Among 14 crystals that contain tungsten, which one reaches a minimum direct gap of 2.64 eV, to within 0.03 eV? Candidates are calculated one by one with PBE0@PBE in GPAW. All structures had first been relaxed using PBE+D3(BJ). Each candidate's mean atomic mass is already available and appears in the table below.

| candidate | mean atomic mass (u) |
|---|---|
| WSeS (C2/m) | 98.29 |
| WTeSe (P-6m2) | 130.14 |
| WMo3S8 (Pmm2) | 60.68 |
| W2TeSe3 (P3m1) | 122.03 |
| W4SeS7 (Cm) | 86.56 |
| WMoSe4 (Pmma) | 99.28 |
| W3MoSe12 (P4) | 99.70 |
| W4Se5S3 (Cm) | 102.20 |
| W4Se3S5 (Pm) | 94.38 |
| WSeS (P3m1) | 98.29 |
| W2SeS3 (P3m1) | 90.47 |
| W2Se3S (Pmn2_1) | 106.11 |
| W3MoS8 (Cm) | 75.33 |
| Au2WS4 (P-42m) | 100.86 |

For crystals that contain tungsten, earlier results suggest that a higher mean atomic mass mostly goes with a smaller minimum direct gap, and the choice of candidates follows this.

The first candidate is W2Se3S, and its minimum direct gap comes out as 2.29 eV. The value falls short, so I move to W2SeS3, where the mean atomic mass is lower (90.47 u). It gives 2.64 eV. This is the crystal that was looked for, so the search ends here.